Which of 13 crystals that contain gallium has a Debye temperature of 249.3 K, within 10.0 K? We calculate the Debye temperature one candidate at a time with PET-OMat-S+D3(BJ) in UPET.

Known values of mean atomic mass for all candidates are given below.

```
candidate       structure  mean atomic mass (u)
Ga3InSb4            P-43m                   101
Al2Ga2BP5             R3m                    36
Ga5Sb4As              I-4                    91
Al2Ga4Sb3As3         P3m1                    77
ScAl2Ga2N5             P1                    31
GaInBiAs              R3m                   117
AlGa4In2Sb7          Imm2                    99
AlGa2SbP2              Cm                    58
Al4GaInSb2As4          Cm                    70
Ga4InAsP4             I-4                    59
GaIn2Sb3            I-4m2                   111
Al3Ga3Sb3As2P        P31c                    70
Al2Ga2In2Sb5As         Pm                    92
```

For crystals that contain gallium, earlier results link a higher mean atomic mass mostly to a lower Debye temperature. This guides the selection.

The first candidate, Al2Ga4Sb3As3, gives 286.2 K.

This is too high, so a crystal with a higher mean atomic mass follows: Ga5Sb4As (91 u), giving 260.4 K.

From a straight line through the last two points, the target lies at a mean atomic mass near 97 u. We calculate AlGa4In2Sb7 (99 u) and obtain 230.4 K.

The linear estimate is a mean atomic mass of about 94 u. Al2Ga2In2Sb5As, whose mean atomic mass is 92 u, comes nearest and gives 236.5 K.

The search ends without a match. The results so far and the guiding rule place the wanted mean atomic mass between 91 u and 92 u, but no untried candidate falls in this interval. The closest result is that of Ga5Sb4As, at 260.4 K.